To find a crystal among 13 crystals of three elements with a band gap of 1.061 eV (within 0.100 eV), candidates were calculated one after another at the PBEsol+D3(BJ) level using SIESTA. All calculations were carried out on structures that had been relaxed beforehand using PBE. The following table lists the mean atomic mass, already known, for each of the candidates.

| candidate | structure | mean atomic mass (u) |
|---|---|---|
| MgZn3O4 | P3m1 | 35.56 |
| SnSiO4 | P-42_1m | 35.13 |
| GaInO3 | C2/m | 46.51 |
| AlInAs2 | R3m | 72.91 |
| Ga4P3N | P-43m | 48.23 |
| AlGaO3 | R3c | 28.94 |
| Ga3Sb2As | Imm2 | 87.94 |
| SrCaGe | Pnma | 66.78 |
| Zn3Se2S | P3m1 | 64.36 |
| B2SbAs | P3m1 | 54.58 |
| SiGeO4 | P2_1 | 27.45 |
| SiSnC2 | P6_3mc | 42.70 |
| Ga2SbAs | P3m1 | 84.03 |

Since earlier results for crystals of three elements show that a higher mean atomic mass mostly goes with a smaller band gap, the candidates are chosen with this in mind.

The first candidate is B2SbAs, with a calculated band gap of 0.663 eV.

Since the result falls short of the target, we moved to a lower mean atomic mass and calculated Ga4P3N (48.23 u), obtaining 0.000 eV.

Contrary to the rule of thumb, the result for Ga4P3N moved away from the target, which shows that the mean atomic mass alone does not determine the outcome. With the result below the target, we turned to SiGeO4, whose mean atomic mass of 27.45 u is lower, and found 3.724 eV.

On a linear estimate from the two most recent results, the target corresponds to a mean atomic mass near 42.31 u. The closest remaining candidate is SiSnC2, at 42.70 u. Its result is 1.014 eV.

As this value agrees with 1.061 eV within the tolerance, this is the crystal sought, and the search ends here.